## Finding a crystal with the wanted volume per atom among crystals of space group P2/m that contain sulfur

This search covers 13 crystals of space group P2/m that contain sulfur. The goal is a volume per atom of 22.56 Å³ within 0.40 Å³, and we calculate candidates one at a time using r2SCAN in VASP 6.6.1.

The following table gives the known mean atomic mass of each candidate.

<table>
<tr><th>candidate</th><th>mean atomic mass (u)</th></tr>
<tr><td>CsLuSeS</td><td>104.73</td></tr>
<tr><td>AlCdS2Cl</td><td>47.79</td></tr>
<tr><td>Pb8Se5S3</td><td>134.29</td></tr>
<tr><td>Mg2ZnGe3S6</td><td>43.69</td></tr>
<tr><td>TiPdTe2S2</td><td>78.93</td></tr>
<tr><td>Sc4S3O3</td><td>32.40</td></tr>
<tr><td>Y4S3O3</td><td>49.98</td></tr>
<tr><td>Bi4S3O3</td><td>98.01</td></tr>
<tr><td>ZrPdTe2S2</td><td>86.16</td></tr>
<tr><td>GaCdS2Cl</td><td>56.34</td></tr>
<tr><td>PdPtTe2S2</td><td>103.47</td></tr>
<tr><td>Sn4Te2SeS</td><td>105.13</td></tr>
<tr><td>MnGaS2I</td><td>63.14</td></tr>
</table>

For crystals of space group P2/m that contain sulfur, earlier calculations suggest that the mean atomic mass and the volume per atom tend to rise together: a higher mean atomic mass mostly means a larger volume per atom. That guides which candidate to try.

First up is Mg2ZnGe3S6, with a volume per atom of 18.32 Å³. Below the target. ZrPdTe2S2 has a higher mean atomic mass, 86.16 u, and gives 24.20 Å³. From a straight line through the last two results, the target lies at a mean atomic mass of about 74.31 u. The best match left is TiPdTe2S2, with 78.93 u, and it gives 22.97 Å³. The result is too high, so the next mean atomic mass should be lower. MnGaS2I has 63.14 u. It gives 24.91 Å³. This time the rule of thumb did not hold: MnGaS2I took us further from the target. So the mean atomic mass is not all that matters here. The search goes on. Being too high, this points towards a lower mean atomic mass. The candidate AlCdS2Cl, with a mean atomic mass of 47.79 u, gives 22.91 Å³. That fits the target of 22.56 Å³, so this crystal is the answer.